The search covers 12 crystals that contain antimony and looks for a minimum direct gap of 1.167 eV within 0.090 eV. Each candidate is calculated in turn with PBE in CP2K. The following volumes per atom come from earlier calculations on the candidates.

\begin{tabular}{lr}
\hline
candidate & volume per atom (Å³) \\
\hline
Al4Sb3As (P-43m) & 28.61 \\
CuSbS2 (C2/c) & 21.90 \\
Al3Sb2As (P3m1) & 28.09 \\
Al2Ga2Sb3P (P-4m2) & 27.84 \\
Al2Ga3Sb2As3 (Imm2) & 26.22 \\
Sr2YSbO6 (Fm-3m) & 14.94 \\
TaSbO5 (Amm2) & 14.37 \\
Zn3WPb3Sb2O14 (P321) & 16.18 \\
AlGaSbP (R3m) & 25.55 \\
Sr2NbSbO6 (Pmm2) & 17.24 \\
TaRuSb (half-Heusler) & 19.95 \\
Ba2BiSbO6 (R-3) & 16.70 \\
\hline
\end{tabular}

Earlier results for crystals that contain antimony indicate that those with a larger volume per atom mostly have a smaller minimum direct gap, and the search uses this. First, TaRuSb is calculated. Its minimum direct gap is 1.826 eV. Too high. A candidate with a larger volume per atom is next, AlGaSbP (25.55 Å³), which gives 0.248 eV. A straight line through the last two results puts the target at a volume per atom of about 22.29 Å³. Of the remaining candidates, CuSbS2 comes nearest (21.90 Å³) and gives 0.891 eV. The search ended without a match. Based on the results so far and the search rule, the wanted crystal should have a volume per atom between 19.95 Å³ and 21.90 Å³, but no untried candidate falls in that range. The closest result was that of CuSbS2, at 0.891 eV.